## Density among crystals of space group Cm that contain sulfur

We look for a density of 4.627 g/cm³, within 0.100 g/cm³, among 15 crystals of space group Cm that contain sulfur. Each candidate gets its own MACE-MPA-0+D3(BJ) calculation in MACE 0.3.16. Each candidate's mean atomic mass is already available. The table shows it:

| candidate | mean atomic mass (u) |
|---|---|
| In4Te3S3 | 93.8 |
| Al6Se5S | 49.1 |
| WMoSeS3 | 75.8 |
| WMo3Se6S2 | 84.1 |
| BiSbS3 | 85.4 |
| MoTeS | 85.2 |
| Zn3Cd5S8 | 63.4 |
| HfSnSe2S2 | 86.5 |
| La4S5O | 73.2 |
| Ga5InSe4S2 | 70.3 |
| ZnBe3TeSe2S | 51.3 |
| Mg2ZnHgTe2S2 | 79.2 |
| W2MoSeS5 | 78.1 |
| Mo3Te2S4 | 74.6 |
| WMo3Se3S5 | 72.4 |

For crystals of space group Cm that contain sulfur, mean atomic mass and density mostly rise together in earlier results. A higher mean atomic mass thus points to a higher density. This rule is limited to crystals of space group Cm that contain sulfur. First comes Al6Se5S. The calculated density is 3.359 g/cm³. This is too low. The next candidate should have a higher mean atomic mass. Zn3Cd5S8, at 63.4 u, gives 4.598 g/cm³. The result matches the target within the tolerance. The search ends with this crystal after two runs.